In this exercise, we look for the strain along [110] under uniaxial stress at which SrC2 (I4/mmm) has a uniaxial stress of 1.5 GPa, to within 0.3 GPa. The calculations use PBEsol in SIESTA. In this exercise, calculations are limited to -3, -1.5, +1.5 and +3 %.

We start at +3 % and get 2.4 GPa.

The current value is too high. We know that more stretching needs more tensile stress. That points to +1.5 % as the next setting, and it gives 1.3 GPa.

This is within the tolerance, so the search ends here.